### Screening films that contain lithium for a chosen ionisation energy

The task is to find which of 13 films that contain lithium has an ionisation energy of 5.324 eV, within 0.100 eV. The ionisation energy is calculated for one candidate at a time, with PBE in VASP 6.6.1.

Previous calculations provide the band gap of all candidates. The table below lists them.

| candidate | crystal structure | film | band gap (eV) |
|---|---|---|---|
| NaLiC2(100) | Imm2 | 8.1 Å | 3.6 |
| LiSbSe2(010) | Cm | 8.6 Å | 0.4 |
| LiI(110) | rock salt | 12.8 Å | 3.8 |
| LiBeP(100) | P4/nmm | 3.6 Å | 1.8 |
| NaLiAl2S4(11-20) | P3m1 | 3.8 Å | 3.1 |
| Li6TeO6(10-11) | R-3 | 10.0 Å | 2.7 |
| Li2PdO2(010) | Immm | 7.6 Å | 0.9 |
| Li2AgSb(100) | Cmcm | 12.1 Å | 0.4 |
| Li2Se(110) | antifluorite | 8.5 Å | 3.2 |
| LiNbS3(11-20) | R3c | 9.5 Å | 1.2 |
| Li3Sc2AlAs3I3(10-10) | P31m | 6.0 Å | 0.7 |
| Li3As(110) | Fm-3m | 15.2 Å | 1.1 |
| Li2NbSbO6(11-20) | R-3 | 10.4 Å | 2.1 |

Within films that contain lithium, the ionisation energy is mostly higher where the band gap is larger. This rule from earlier results directs the search. The search starts with Li3As(110). The result is 3.957 eV. The target is higher than this. A larger band gap is needed. Li6TeO6(10-11), with 2.7 eV, yields 4.986 eV. The last two results define a straight line. It reaches the target at a band gap of about 3.2 eV. Li2Se(110) is nearest among those left, at 3.2 eV, and it gives 5.261 eV. The result matches the target of 5.324 eV within the tolerance. The search ends with this crystal.